The goal is a surface energy of 2.228 J/m², with a tolerance of 0.100 J/m², among 14 films with (11-20) faces. We work through them one by one with r2SCAN calculations in the unnamed code.

From earlier calculations, we already know the mean nearest-neighbour distance of each candidate:

\begin{tabular}{lrrr}
\hline
candidate & crystal structure & film & mean nearest-neighbour distance (Å) \\
\hline
Ni4PdPt2(11-20) & R3m & 5.3 Å & 2.46 \\
TiMo3C2N2(11-20) & P-3m1 & 4.3 Å & 2.04 \\
WMoN2(11-20) & P3m1 & 7.3 Å & 1.98 \\
InP(11-20) & wurtzite & 6.3 Å & 2.53 \\
AlGaBi2(11-20) & P3m1 & 8.9 Å & 2.73 \\
CaCuP(11-20) & P6\_3/mmc & 6.0 Å & 2.45 \\
ZrV2CN2(11-20) & P3m1 & 9.1 Å & 1.97 \\
CaEu(11-20) & WC type & 11.7 Å & 3.83 \\
TiNb3C2N2(11-20) & P-6m2 & 6.1 Å & 2.05 \\
GaInBiAs(11-20) & R3m & 6.6 Å & 2.57 \\
Mg2ZnO3(11-20) & P-3m1 & 4.5 Å & 2.03 \\
GaAgBrN(11-20) & R3m & 8.3 Å & 2.09 \\
SiC(11-20) & R-3m & 10.8 Å & 1.71 \\
Ga2In3As5(11-20) & R3m & 8.4 Å & 2.51 \\
\hline
\end{tabular}

For films with (11-20) faces, the mean nearest-neighbour distance and the surface energy have mostly moved in opposite directions in earlier results: a larger mean nearest-neighbour distance, a lower surface energy. That tells us where to look next.

Let's begin with GaInBiAs(11-20). Its surface energy is 0.487 J/m².

Since that's too low, we look for a smaller mean nearest-neighbour distance. For SiC(11-20) the mean nearest-neighbour distance is 1.71 Å, and the result is 2.746 J/m².

A straight line through the last two results puts the target at a mean nearest-neighbour distance of about 1.91 Å. Of the crystals left, ZrV2CN2(11-20) comes nearest with 1.97 Å, and it gives 2.159 J/m².

Since the result is within the tolerance of the target value, this is the crystal we wanted.